### Si5Ge2C3 (Imm2): solving for the pressure at a wanted lattice parameter c

Calculations with PET-MAD-S 1.6 in UPET 0.3.1 were used to find the pressure at which the lattice parameter c of Si5Ge2C3 (Imm2) is 25.525 Å, within 0.009 Å. Only 0, 1.5, 3 and 6 GPa can be run, and nothing in between.

The initial calculation at 3 GPa gives 25.478 Å. The value so far is too low. Since pressure usually shortens the lattice parameters, the next setting to try is 1.5 GPa, which gives 25.524 Å. That is within the tolerance of the target, so the search stops here after two runs.